## A screen of crystals of space group P3m1 that contain phosphorus by maximum zone-centre phonon frequency without LO shift

Here the question is which of 9 crystals of space group P3m1 that contain phosphorus gives a maximum zone-centre phonon frequency without LO shift of 346.3 cm⁻¹. A deviation of 10.0 cm⁻¹ is allowed. The maximum zone-centre phonon frequency without LO shift is calculated candidate by candidate, using PET-OMat-S in UPET.

The bulk modulus of every candidate is known from earlier calculations. Here they are.

```json
[
  {"candidate": "Ta3Nb5P8", "bulk modulus (GPa)": 189.80},
  {"candidate": "In3P2N", "bulk modulus (GPa)": 68.65},
  {"candidate": "AlIn5As3P3", "bulk modulus (GPa)": 55.51},
  {"candidate": "Al3P2N", "bulk modulus (GPa)": 95.15},
  {"candidate": "Ga3P2N", "bulk modulus (GPa)": 87.47},
  {"candidate": "B3P2N", "bulk modulus (GPa)": 186.57},
  {"candidate": "GaB5As3P3", "bulk modulus (GPa)": 123.54},
  {"candidate": "Al3AsPN", "bulk modulus (GPa)": 87.28},
  {"candidate": "Al2AsP", "bulk modulus (GPa)": 74.09}
]
```

For crystals of space group P3m1 that contain phosphorus, earlier results link two properties. When the bulk modulus is higher, the maximum zone-centre phonon frequency without LO shift is mostly higher. The search follows this trend.

The first calculation is for Al3AsPN. It gives a maximum zone-centre phonon frequency without LO shift of 650.7 cm⁻¹. This lies above the target. A lower bulk modulus should help. AlIn5As3P3 is taken next, with a bulk modulus of 55.51 GPa. The result is 345.4 cm⁻¹. The search ends here. This crystal is the one sought.